Sought: the pressure at which the mean nearest-neighbour distance of Al2Ga2Se3S (P3m1) reaches 2.4207 Å, within 0.0020 Å. This is answered by calculations with PBEsol+D3 in SIESTA 5.4.2. Only the settings 0, 1, 2, 3 and 4 GPa can be used for runs.

First, 0 GPa is tried, giving 2.4312 Å.

So far the result is too high. It is known that pressure usually brings the atoms closer together. The next setting was therefore 2 GPa, which gave 2.4137 Å.

The last two runs, joined by a straight line, point to about 1.2 GPa. At 1 GPa, the nearest available, 2.4221 Å is obtained.

This result lies within the tolerance, so no further runs are needed. Total: three runs.